At which pressure does K3InCl6 (Fm-3m) reach a minimum direct gap of 4.18 eV, within 0.03 eV? We answer this with PBEsol calculations in VASP. Runs can only be done at 0, 1.5, 3 and 4.5 GPa.

First, at 1.5 GPa: 3.91 eV.

Since the result falls short and a single run cannot show the direction, we probe 3 GPa. The result is 4.11 eV.

The direction was right, so we push on to 4.5 GPa, which gives 4.28 eV.

Neither 3 GPa nor 4.5 GPa, which are neighbours among the available settings, gives a result within the tolerance, although 4.18 eV lies between the two. Of these, 3 GPa is closer, with 4.11 eV. A linear estimate places the target near 3.6 GPa.